For Si3Sn (P-4m2), I searched for the shear strain between [100] and [001] that brings the mean nearest-neighbour distance to 2.439 Å ± 0.001 Å. All runs used PET-MAD-S 1.6 in UPET. Only the settings 0, +1.8, +3.6 and +5.4 % are open to me for calculations.

I started at +1.8 % and obtained 2.432 Å. With the value too low and only one run done, I chose 0 % as a probe. It gave 2.440 Å. At 0 % I obtained 2.440 Å, which meets the target. In total I needed two runs. I estimate by interpolation that exactly 2.439 Å is reached at about +0.22 %.